# Finding the biaxial strain in the (001) plane that gives Al4Sb3P (Pmm2) a chosen volume per atom

At which biaxial strain in the (001) plane does the volume per atom of Al4Sb3P (Pmm2) come to 26.700 Å³, within 0.030 Å³? We answer this with MACE-MPA-0+D3(BJ) calculations in MACE 0.3.16. Only the following settings can be computed: -1, 0, +1 and +2 %.

First run: at 0 %, the value is 26.282 Å³. The value so far is too low. We know that stretching a crystal usually gives it more volume. The next setting is therefore +1 %. It gives 26.489 Å³. From the last two runs, a straight line gives about +2.0 %. We take +2 %, the nearest setting. It returns 26.685 Å³. This is close enough. The search is complete after three runs.